The aim here is to find the biaxial strain in the (111) plane at which WS3 (ReO3 type) has an in-plane stress of 2.80 GPa, to within 0.30 GPa, using GFN1-xTB in tblite 0.8.0. The calculations are limited to a fixed set of settings, namely -2.4, -1.2, +1.2 and +2.4 %.

The first run, at +1.2 %, gives 1.43 GPa. It is well established that more stretching needs more tensile stress. With the current value too low, the sensible next choice is +2.4 %, and it yields 2.75 GPa. With the result inside the tolerance around the target of 2.80 GPa, the search is complete.